At which share of Sr replaced by Ba does the refractive index of Sr4CaO5 (I4/m) reach 1.905, within 0.005? Calculations with r2SCAN in the unnamed plane-wave code are used to find out. The accessible settings are limited to 0, 25, 50, 75 and 100 %.

The search begins at 50 %, which gives 1.927. A second point is needed, as the first is too high and says nothing about the trend. At 0 % the value is 1.877.

The last two runs, joined by a straight line, meet the target near 28 %. Of the available settings, 25 % is closest. It gives 1.903. This is within the tolerance, and the search ends.